We look for a crystal among 12 crystals that contain cadmium whose mean nearest-neighbour distance is 2.4557 Å, within 0.0300 Å. The mean nearest-neighbour distance is calculated with rev-vdW-DF2, using VASP 6.6.1, for one candidate after the other.

Here are the candidates with their mean atomic mass, which is known in advance.

| candidate | structure | mean atomic mass (u) |
|---|---|---|
| Na2CdCl2F2 | P4/mmm | 38 |
| CdSnO2 | Imma | 66 |
| InCd | R-3m | 114 |
| ZnCdH4O4 | P2/m | 25 |
| CdPtCl6 | R-3m | 65 |
| CdSnS2 | R3m | 74 |
| CdGeS2 | I4/mcm | 62 |
| CdSn3Se4 | P4mm | 98 |
| CdS | Cmcm | 72 |
| CdSe | zinc blende | 96 |
| CdPb2Br6 | P3m1 | 112 |
| CdSe | Cmcm | 96 |

Among crystals that contain cadmium, earlier results suggest that the mean nearest-neighbour distance is mostly larger when the mean atomic mass is higher. The search makes use of this trend.

A first calculation for CdS gives 2.6774 Å. Since the result is above the target, we look for a lower mean atomic mass. CdGeS2, at 62 u, gives 2.4495 Å. The search ends here, as this crystal matches what we were looking for.